Which of these 12 crystals that contain tellurium reaches a band gap of 1.8 eV, to within 0.1 eV? To find out, we run HISS calculations in the unnamed code, one crystal after another.

The following table gives the mean atomic mass of each candidate, known before the search starts.

| candidate | structure | mean atomic mass (u) |
|---|---|---|
| GaInTe2 | I4/mcm | 110 |
| AlGaIn2Te4 | I-42m | 105 |
| Zn3In3AsP2Te3 | Cm | 88 |
| HfTe | WC type | 153 |
| CdCuAgGeTe4 | I-4 | 108 |
| Zn2AlAgTe4 | I-42m | 97 |
| AlCdBiTe | R3m | 119 |
| Ag2HgSnTe3S | Cc | 119 |
| CdCu2GeTe4 | I-42m | 103 |
| NaZn2AlTe4 | I-42m | 86 |
| NiTeSe | P3m1 | 88 |
| Ga2TeSeS | Cc | 76 |

Earlier results for crystals that contain tellurium show that those with a higher mean atomic mass mostly have a smaller band gap. This guides which candidate to try next.

1. For Ga2TeSeS, the first candidate, we get 3.2 eV.
2. Above target. Going to a higher mean atomic mass, we calculate AlGaIn2Te4 (105 u) and get 0.3 eV.
3. That is too low, so we move to a crystal with a lower mean atomic mass: NaZn2AlTe4, at 86 u. It gives 2.5 eV.
4. That is too high, so we move to a crystal with a higher mean atomic mass: CdCu2GeTe4, at 103 u. It gives 1.1 eV.
5. Drawing a straight line through the two latest results, we expect the target near a mean atomic mass of 94 u. The closest remaining candidate is Zn2AlAgTe4 (97 u), which gives 2.4 eV.

The search ends here without a match. Based on the results so far and the rule that guided the search, the wanted crystal should have a mean atomic mass between 97 u and 103 u, but none of the untried candidates falls in that range. The closest result came from Zn2AlAgTe4, at 2.4 eV.